Goal: find the pressure at which the lattice parameter a of La2BeSb2Te (P-6m2) equals 4.390 Å to within 0.020 Å. Method: rev-vdW-DF2 calculations in VASP. The available settings are 0, 1.5, 3 and 6 GPa. Values between them cannot be run.

Run 1 is at 0 GPa and gives 4.725 Å. The next run uses 1.5 GPa and gives 4.636 Å. This choice follows from two facts: the value so far is too high, and pressure usually shortens the lattice parameters. A linear estimate from the last two runs puts the target near 5.6 GPa. We use the closest available setting, 6 GPa. It gives 4.398 Å. The value is close enough to the target of 4.390 Å, so no further run is needed.

The following table summarizes every run above, listed in the sequence in which it was done.

```
pressure (GPa)  a (Å)
0               4.725
1.5             4.636
6               4.398
```